## Which of the crystals that contain antimony has the effective electron mass we need

Out of 16 crystals that contain antimony, we want the one with an effective electron mass of 0.30 mₑ within 0.02 mₑ. The effective electron mass comes from r2SCAN calculations in the unnamed plane-wave code, done candidate by candidate. Earlier calculations give the band gap for each candidate, as listed below.

```
candidate,structure,band gap (eV)
Al3GaSb3P,R3m,0.705
RbGaSbH,P3m1,1.044
La2BeSb2S,P-6m2,0.514
AlGa2SbAs2,Pm,0.626
Al3Ga3Sb5As,P3m1,0.403
Li2TaSbO6,R-3,3.783
BSbO4,I4_1/amd,2.399
AlGa4Sb5,R3m,0.539
Al2Ga2Sb3P,Cmm2,0.502
Sr2MgSb2,Cmc2_1,1.265
LaSbO4,Pbcn,3.852
LiTl2SbI6,Fm-3m,1.986
AlGaIn2Sb3As,Cm,0.396
BaCa3Sb2O,I4mm,1.131
ScAlSb2O6,R3m,3.716
Al3Ga4Sb7,R3m,0.737
```

Among crystals that contain antimony, a larger band gap mostly goes with a larger effective electron mass, according to earlier results. This tells us where to look first. For LaSbO4, the first candidate, the effective electron mass is 0.55 mₑ. That is too high, so next we take a crystal with a smaller band gap: LiTl2SbI6, whose band gap is 1.986 eV. It gives 0.38 mₑ. A linear estimate from the last two results points to a band gap of about 1.108 eV. The closest remaining candidate is BaCa3Sb2O, at 1.131 eV. It gives 0.22 mₑ. From the two latest results, a straight line gives a band gap of roughly 1.558 eV. Among those left, Sr2MgSb2 is nearest with 1.265 eV, and its result is 0.31 mₑ. Target reached: Sr2MgSb2 comes out at 0.31 mₑ, close enough to 0.30 mₑ.